Setting the band gap of BN (wurtzite) through the biaxial strain in the (0001) plane

Here is the question. At which biaxial strain in the (0001) plane does the band gap of BN (wurtzite) reach 5.39 eV, within 0.02 eV? We answer it with revPBE+D3 calculations in SIESTA. The catch is that runs exist for -2.4, -1.2, 0, +1.2 and +2.4 % and for nothing in between.

The first run is at +2.4 %. It gives 5.57 eV. With the extreme setting yielding an excessive value in the first run, the remaining candidates all lie on a single side. The subsequent calculation at +1.2 % returns 5.49 eV. From a straight line through the last two runs, the target sits at roughly −0.3 %. Running at 0 %, the closest option, gives 5.40 eV. This is close enough to 5.39 eV. We are done, after three runs.